Searching crystals of space group P-43m for a target longitudinal speed of sound

We search 11 crystals of space group P-43m for a longitudinal speed of sound of 6.218 km/s within 0.100 km/s, running PBEsol in the unnamed plane-wave code for one candidate after another.

Known values of the mean atomic mass for the candidates:

```
candidate    mean atomic mass (u)
Hg4TeS3                    128.27
La4Pt4BiSb3                159.19
Hg3PbS4                    117.15
AlIn3N4                     53.43
Zr3TiCo4Sb4                 87.03
Al3InN4                     31.47
CuAg3Br4                    88.35
ZnBe3Se4                    51.04
Ti4Co4SbAs3                 64.48
Ti4PdPt3Ge4                 97.80
Al4As3P                     45.46
```

Among crystals of space group P-43m, a higher mean atomic mass has mostly gone with a lower longitudinal speed of sound in earlier results. The search uses this to pick candidates. We start with La4Pt4BiSb3. Its longitudinal speed of sound comes out as 3.698 km/s. Below the target, so the search turns to a lower mean atomic mass. Ti4PdPt3Ge4, at 97.80 u, yields 5.094 km/s. A straight line through the two latest results suggests a mean atomic mass of about 48.37 u. The next run is for ZnBe3Se4, at 51.04 u, and gives 5.391 km/s. That is too low, so a crystal with a lower mean atomic mass comes next: Al3InN4, with a mean atomic mass of 31.47 u. It gives 8.289 km/s. A linear estimate from the last two results points to a mean atomic mass near 45.46 u. The closest remaining candidate is Al4As3P, at 45.46 u, with a result of 6.199 km/s. This is the crystal the search was looking for.